The aim is to find the biaxial strain in the (001) plane that gives SrZrGa4Pd4 (P4mm) a volume per atom of 18.365 Å³, within 0.030 Å³. This is worked out with a series of calculations using PBE in VASP 6.6.1. The possible settings are -4.5, -3, -1.5 and 0 %. Runs at other values are not an option.

The first run, at 0 %, gives 18.898 Å³. With the current value too high, we can use a simple physical fact. Stretching a crystal usually gives it more volume. Following this, the search moves to −1.5 % and obtains 18.723 Å³. A straight line through the last two runs reaches the target at about −4.6 %. The nearest available setting is −4.5 %, which gives 18.382 Å³. This is close enough to the target of 18.365 Å³, and the search stops.